For AlCo (CsCl type), the strain along [111] under uniaxial stress is sought at which the density comes to 5.94 g/cm³ within 0.01 g/cm³. The runs use RPBE in GPAW 26.7.0. Calculations are available only at the following settings: -1, 0, +1 and +2 %.

The search begins at 0 %, with a result of 5.98 g/cm³. It is known that stretching a crystal usually lowers its density. As the value is too high, the search moves to +1 % and obtains 5.94 g/cm³. The target of 5.94 g/cm³ is thus met within the tolerance, and the search stops here.